### Target refractive index among crystals that contain oxygen

This page records a search among 10 crystals that contain oxygen for a refractive index of 2.395, within 0.020. Each candidate is calculated in turn with LDA in the unnamed plane-wave code.

From earlier calculations, the following values of band gap are available for the candidates:

| candidate | structure | band gap (eV) |
|---|---|---|
| WTeO6 | R-3 | 2.054 |
| SnO2 | P3_121 | 1.522 |
| LaAsO4 | I4_1/amd | 4.129 |
| ZrO2 | P4_2/nmc | 3.976 |
| HfO2 | P3_121 | 4.331 |
| LiGaO2 | P6_3/mmc | 2.909 |
| ZrTiO4 | I-4m2 | 2.261 |
| AlGaO3 | R3c | 4.217 |
| BaTiO3 | cubic perovskite | 1.827 |
| BaSrTi2O6 | Amm2 | 1.937 |

Among crystals that contain oxygen, a larger band gap has mostly been found together with a lower refractive index in earlier results. The choice of the next candidate was guided by this.

1. A first calculation for LaAsO4 yields 1.916.
2. With the result below the target, ZrTiO4 is calculated next, as its band gap of 2.261 eV is smaller. This yields 2.361.
3. Following a straight line through the last two results, a band gap of about 2.118 eV should fit. WTeO6, with 2.054 eV, is the nearest remaining and gives 2.442.

Search outcome: no match. According to the guiding rule and the values computed so far, the wanted crystal should have a band gap in the range 2.054 eV to 2.261 eV. No candidate left untested falls within this range. The closest value, 2.361, was given by ZrTiO4.